**Matching a required ionisation energy within a set of films with (11-20) faces**

Here is a search problem. Which of these 12 films with (11-20) faces has an ionisation energy of 5.4 eV to within 0.1 eV? We answer it with the unnamed plane-wave code at the PBE level, one candidate after another.

We start from the band gap of the candidates, which earlier calculations provide:

| candidate | crystal structure | film | band gap (eV) |
|---|---|---|---|
| In4P3N(11-20) | R3m | 4.1 Å | 1.569 |
| Al2O3(11-20) | R-3c | 9.6 Å | 3.242 |
| MgTiO3(11-20) | R-3 | 5.1 Å | 3.170 |
| Cd2Hg2Te3Se(11-20) | R3m | 9.3 Å | 0.910 |
| Al2Ga3Sb5(11-20) | – | 9 Å, Sb at the surface | 0.721 |
| KCaCO3F(11-20) | P-6m2 | 12.9 Å | 3.941 |
| GaAlSb2(11-20) | R3m | 13.2 Å | 0.669 |
| Li2ClF(11-20) | P3m1 | 7.1 Å | 5.606 |
| Zn3GeO4(11-20) | R3m | 5.1 Å | 1.389 |
| InB3Sb2P2(11-20) | R3m | 9.3 Å | 0.375 |
| Cd4SeS3(11-20) | P3m1 | 10.6 Å | 1.552 |
| ZnCdTeSe(11-20) | R3m | 10.9 Å | 1.303 |

Earlier results for films with (11-20) faces show that those with a larger band gap mostly have a higher ionisation energy. We use this to guide the choice.

First up is MgTiO3(11-20), with a result of 6.8 eV.

Since the result exceeds the target, the next candidate has a smaller band gap. This is GaAlSb2(11-20) (0.669 eV), which gives 4.6 eV.

Using a linear estimate through the last two points, we aim for a band gap of about 1.578 eV. That leads us to In4P3N(11-20), with 1.569 eV, and the result is 5.4 eV.

The result is close enough, so the search can stop here with this crystal.